For Si2GeO6 (C222), we seek the biaxial strain in the (010) plane at which the mean nearest-neighbour distance equals 1.634 Å within 0.001 Å, using PBEsol calculations in Quantum ESPRESSO 7.5. For reference, the available settings are -2, -1, 0, +1 and +2 %, and no others.

We begin at 0 %, which gives 1.627 Å.

The value so far is too low. Since stretching a crystal usually moves its atoms apart, the next run moves to +2 %, which gives 1.634 Å. With this, the target of 1.634 Å is reached within the tolerance, and no further runs are needed.